Calculations with SevenNet-0 in SevenNet 0.13.0, made for one candidate at a time, are used to identify which of 10 crystals of space group P-4m2 that contain platinum has a formation energy of −0.12 eV/atom, within 0.02 eV/atom. Values of the volume per atom, taken from earlier calculations, are shown for every candidate in the table.

<table>
<tr><th>candidate</th><th>volume per atom (Å³)</th></tr>
<tr><td>HfPtS4</td><td>19.204</td></tr>
<tr><td>Nb5VPt2</td><td>17.139</td></tr>
<tr><td>Ti2Al2NiCu2Pt</td><td>13.840</td></tr>
<tr><td>NbPt2Mo5</td><td>16.187</td></tr>
<tr><td>Nb5Pt2Mo</td><td>17.332</td></tr>
<tr><td>Fe2Co3Pt3</td><td>13.089</td></tr>
<tr><td>CrPt2W5</td><td>15.610</td></tr>
<tr><td>FeNi3Pd3Pt</td><td>13.435</td></tr>
<tr><td>NbV5Pt2</td><td>14.687</td></tr>
<tr><td>AlPtMo6</td><td>15.604</td></tr>
</table>

Previous results show a trend within crystals of space group P-4m2 that contain platinum: a larger volume per atom mostly goes with a lower formation energy. The search uses this to choose.

Calculation begins with NbV5Pt2, which gives −0.40 eV/atom.

This is too low, so a crystal with a smaller volume per atom comes next: Fe2Co3Pt3, whose volume per atom is 13.089 Å³. It gives −0.12 eV/atom.

The result matches the target of −0.12 eV/atom within the tolerance, so this is the crystal that was looked for.